The aim is to find the share of Te replaced by Se that brings the lattice parameter c of GaHgSbTe (R3m) to 21.9100 Å, within 0.0090 Å. We answer this with PBEsol in the unnamed code. The available settings are limited to 0, 6.25, 12.5 and 25 %.

The search begins at 0 %, which gives 22.0952 Å. Because the first run already sits at the end of the available range and its result is too high, the search continues on the one remaining side with 6.25 %, which yields 22.0716 Å.

The last step went the right way but not far enough, so we continue to 12.5 %. This gives 21.9746 Å. Since the previous step falls short, we proceed in the same direction to 25 %, which yields 21.9141 Å. This lies within the tolerance of the target, and the search ends here.